A crystal with the wanted net spin moment per atom among films with (001) faces

This entry follows a search through 11 films with (001) faces for a net spin moment per atom of 0.59 μB, within 0.04 μB. Each candidate is calculated in turn with WC, using GPAW. The crystal structures were relaxed with PBEsol before these calculations. Here is the density of states near the Fermi level for each candidate, taken from earlier calculations.

```
candidate     crystal structure                     film  DOS within 0.2 eV of the Fermi level (states/eV per atom)
CoNi2H3(001)                  –  11 Å, Co at the surface                                                      0.713
FeGe(001)                 P2_13                   11.5 Å                                                      0.976
V4GaS8(001)               F-43m                    9.6 Å                                                      0.536
Co3CuPd(001)                  –   8 Å, Cu at the surface                                                      1.121
Co3Pd2(001)                   –   8 Å, Pd at the surface                                                      1.156
MnSi(001)                 P2_13                    4.5 Å                                                      0.628
FeB(001)                   Pnma                    7.9 Å                                                      0.676
Co(001)                     fcc                    5.2 Å                                                      1.452
Co3AgPd(001)                  –   8 Å, Ag at the surface                                                      1.096
Fe2Si(001)               I4/mmm                   13.2 Å                                                      0.939
Co3NiPd(001)                  –   8 Å, Ni at the surface                                                      1.336
```

The choice is guided by earlier results for films with (001) faces, where the net spin moment per atom is mostly larger when the density of states near the Fermi level is higher.

The first candidate is Co3Pd2(001), with a net spin moment per atom of 1.25 μB. Since that is too high, we pick CoNi2H3(001), whose density of states near the Fermi level is lower at 0.713 states/eV per atom. Its result is 0.27 μB. From the last two results, a straight line suggests a density of states near the Fermi level of roughly 0.858 states/eV per atom. We try Fe2Si(001) (0.939 states/eV per atom), the nearest remaining, and get 0.93 μB. This search comes up empty. The results from three runs and the selection rule put the wanted density of states near the Fermi level between 0.713 states/eV per atom and 0.939 states/eV per atom, and no remaining candidate has a value in that span. For reference, the closest was CoNi2H3(001) at 0.27 μB.